A screen of crystals of space group I-4 for a given density

This record asks which of 9 crystals of space group I-4 has a density of 3.56 g/cm³, to within 0.10 g/cm³. The density is calculated for one candidate at a time with MS2 in GPAW 26.7.0.

The table below gives the known mean atomic mass for every candidate.

```
candidate   mean atomic mass (u)
In4SeC2S                      74
Al4SeC2S                      30
CdSO4                         35
BAsO4                         25
ZnSO4                         27
GeSnSe4                       85
BeSO4                         18
Ga4SeC2S                      52
AlGaAg2Te4                   103
```

Earlier results for crystals of space group I-4 show that those with a higher mean atomic mass mostly have a higher density, and this guided the choice of candidates. A first calculation for In4SeC2S returns 5.81 g/cm³. Too high. Moving to a lower mean atomic mass, the search takes BAsO4, at 25 u, which returns 3.62 g/cm³. This crystal meets the target within the tolerance, and the search finished after two runs.